Which of the 14 crystals that contain lead has a longitudinal speed of sound within 0.100 km/s of 5.989 km/s? I calculated the candidates in turn with PET-OMat-S, using UPET.

Each candidate's mean atomic mass, which was available beforehand, is given below.

```json
[
  {"candidate": "Si3Pb3N8", "structure": "R3", "mean atomic mass (u)": 58.42},
  {"candidate": "Cs2MgPbBr6", "structure": "P4/mmm", "mean atomic mass (u)": 97.67},
  {"candidate": "Ge9Pb", "structure": "Imm2", "mean atomic mass (u)": 86.09},
  {"candidate": "Li2InPb", "structure": "Heusler", "mean atomic mass (u)": 83.97},
  {"candidate": "K2PbBi3", "structure": "R-3m", "mean atomic mass (u)": 152.06},
  {"candidate": "KPb2Br5", "structure": "I4/mcm", "mean atomic mass (u)": 106.63},
  {"candidate": "ZnCdCu4Pb2Te8", "structure": "Amm2", "mean atomic mass (u)": 116.70},
  {"candidate": "Li2La2Si2Pb", "structure": "Cmc2_1", "mean atomic mass (u)": 79.30},
  {"candidate": "CaSn2Pb", "structure": "P4/mmm", "mean atomic mass (u)": 121.17},
  {"candidate": "ZnPbSbP", "structure": "Pmm2", "mean atomic mass (u)": 106.33},
  {"candidate": "Zn3GaNi3Pb", "structure": "Amm2", "mean atomic mass (u)": 81.14},
  {"candidate": "Cs2CuPbBr6", "structure": "Fm-3m", "mean atomic mass (u)": 101.60},
  {"candidate": "Si6PbC", "structure": "P1", "mean atomic mass (u)": 48.47},
  {"candidate": "CaSnPbCl6", "structure": "P312", "mean atomic mass (u)": 64.30}
]
```

For crystals that contain lead, previous results indicate that the mean atomic mass and the longitudinal speed of sound tend to move in opposite directions: where the mean atomic mass is higher, the longitudinal speed of sound is mostly lower. This informs the order of candidates.

1. The calculation for ZnPbSbP, the first candidate, gives 3.452 km/s.
2. The value is too low. Moving to a lower mean atomic mass, the next candidate was Si6PbC, with 48.47 u, and it gave 5.929 km/s.

This crystal is accordingly the one that was being looked for, and no further candidates need to be examined.